The question addressed was at which strain along [11-20] under uniaxial stress the density of LuAuGe (P6_3mc) attains 12.08 g/cm³, within 0.01 g/cm³. It was answered by PET-OMat-S calculations performed with UPET. Calculations can be performed only at the following settings: -0.75, 0, +0.75 and +1.5 %.

Initially, 0 % was used, and 12.14 g/cm³ was obtained.

A value that is too high has been obtained up to this point. Since stretching a crystal usually lowers its density, the setting +1.5 % is selected next, and the result is 12.09 g/cm³.

The tolerance is met, and the search is concluded with two runs in total.